**Finding the biaxial strain in the (001) plane at which SrRuO3 (Imma) reaches a target density**

Which biaxial strain in the (001) plane gives SrRuO3 (Imma) a density of 6.112 g/cm³? We accept results within 0.020 g/cm³. The calculations use the chgnet package with CHGNet 0.3.0. We can only run the calculation at -3, -1.5, 0, +1.5 and +3 %. No other settings are available.

Our first calculation is at 0 %. It yields 6.260 g/cm³. From physics we know that stretching a crystal usually lowers its density. The current value is too high, so we move to +3 %. The result is 6.107 g/cm³. It is within the tolerance. So two runs were enough to reach the target. Between the runs, the exact value 6.112 g/cm³ lies at about +2.90 %.